## Finding the biaxial strain in the (001) plane that gives NaMgAs (P4/nmm) a chosen band gap

Calculations with PBE, run in GPAW 26.7.0, can tell us at which biaxial strain in the (001) plane the band gap of NaMgAs (P4/nmm) comes to 0.965 eV, within a tolerance of 0.006 eV. It helps to keep in mind that the calculations cover just -2.4, -1.2, 0, +1.2 and +2.4 %, and nothing beyond these settings.

At +1.2 %, the starting point, the result is 0.929 eV. This falls short of the target. One result alone cannot tell us the direction to go, so we try -1.2 % next and get 0.991 eV. A straight line through the last two runs reaches the target at about -0.2 %. The nearest available setting is 0 %, which gives 0.963 eV. This is close enough to the target of 0.965 eV, so the search stops after three runs.